The biaxial strain in the (001) plane is varied for ZrVC2 (P4/mmm). The aim is a density of 6.034 g/cm³, with a tolerance of 0.020 g/cm³. VASP computes each run with PBE. The available settings are -1.5, 0, +1.5 and +3 %. No others can be used.

The first run is at +3 %. It gives 5.906 g/cm³.

The value so far is too low. We know that stretching a crystal usually lowers its density. The next setting is therefore +1.5 %. It gives 6.047 g/cm³.

The target of 6.034 g/cm³ is met within the tolerance. The search stops here.

An interpolation between the runs puts exactly 6.034 g/cm³ at about +1.64 %.